# Finding the pressure that gives NbMnP2 (P-3m1) the desired lattice parameter c

Calculations with PBE in VASP were used to determine at which pressure the lattice parameter c of NbMnP2 (P-3m1) comes to 6.046 Å, within 0.001 Å. Runs are available at 0, 1.5, 3 and 4.5 GPa and at no other settings, which means the setting in question can only be one of these.

The initial run is made at 0 GPa and gives 6.064 Å. It is known that pressure usually shortens the lattice parameters. With the current value too high, this pointed the search toward 1.5 GPa, and the run there gave 6.058 Å. A linear estimate from the last two results places the target near 4.5 GPa. The closest setting available is 4.5 GPa, where the value is 6.046 Å. This satisfies the tolerance, and the search is complete.